The aim is to find, among 8 crystals of space group P3m1, one with a net spin moment per atom of 0.174 μB, within 0.006 μB. Candidates are calculated one after the other with PBE+D3(BJ) in GPAW. The table lists the volume per atom of every candidate, taken from earlier calculations.

| candidate | volume per atom (Å³) |
|---|---|
| ZrVSe2S2 | 20.3 |
| Ti2VSe4S2 | 19.1 |
| Re2Te3Se | 23.0 |
| ReMo3Se2S6 | 17.6 |
| Hf3V2Te2Se8 | 22.8 |
| Re2TeS3 | 18.5 |
| HfReMo2S8 | 18.2 |
| V2TeSe2S | 19.7 |

Previous results on crystals of space group P3m1 indicate that the net spin moment per atom is mostly larger when the volume per atom is larger. This trend directs the search.

For Re2TeS3, the first candidate, the net spin moment per atom is 0.075 μB. Below target, so the next candidate is ZrVSe2S2, with a larger volume per atom of 20.3 Å³. It gives 0.172 μB. With 0.172 μB, ZrVSe2S2 meets the target. The search ends after two runs.